I search for the pressure that brings the minimum direct gap of AlBN2 (P-6m2) to 2.142 eV ± 0.020 eV, calculating with rVV10 in the unnamed plane-wave code. Available settings: 0, 2, 4 and 6 GPa. Calculations at other settings are not possible.

The first run, at 0 GPa, gives 2.376 eV. My first run used the setting at one end of the range, and its result came out too high. That leaves only settings on one side, so I ran 2 GPa next, which gives 2.241 eV. The linear estimate from the last two runs is about 3.5 GPa. I run the closest setting, 4 GPa, and get 2.138 eV. That is within the tolerance, so the search ends here.

Below are the runs described above, listed from first to last.

| pressure (GPa) | minimum direct gap (eV) |
|---|---|
| 0 | 2.376 |
| 2 | 2.241 |
| 4 | 2.138 |